Here we search for a Young's modulus of 68.9 GPa, within 10.0 GPa, among 11 crystals that contain oxygen. Candidates are calculated one at a time with r2SCAN+SOC in the unnamed code. The table below lists the volume per atom for each candidate, taken from earlier calculations.

```
candidate         volume per atom (Å³)
SrBiBrO2 (Cmcm)                  21.25
WO3 (ReO3 type)                  13.66
GeO2 (P4_12_12)                  14.72
SrBiIO2 (Cmcm)                   23.33
TcO3 (ReO3 type)                 13.00
TiSiO4 (C2)                      17.50
SrTaNO2 (C2/m)                   13.18
ReO3 (ReO3 type)                 13.15
MoO3 (ReO3 type)                 13.60
SiO2 (P4_12_12)                  14.34
SrTaNO2 (Pmc2_1)                 13.22
```

Among crystals that contain oxygen, earlier results show the Young's modulus mostly falling as the volume per atom rises: a larger volume per atom usually means a lower Young's modulus. This guides the search.

The first candidate is ReO3, and its Young's modulus comes out as 351.9 GPa.

Too high. Next is SrBiBrO2, whose volume per atom is larger, at 21.25 Å³. Its result is 56.8 GPa.

The result is below the target. We therefore pick a crystal with a smaller volume per atom, TiSiO4 (17.50 Å³), and get 34.7 GPa.

The result for TiSiO4 is further off, although the rule of thumb said otherwise. This shows that the volume per atom does not tell the whole story. We go on. Since we are below the target, we move to a smaller volume per atom and try GeO2, with a volume per atom of 14.72 Å³. This gives 54.5 GPa.

The value is too low, so we choose SiO2, which has a smaller volume per atom of 14.34 Å³. The calculation gives 64.6 GPa.

That meets the target of 68.9 GPa within the tolerance, so this is the crystal we wanted.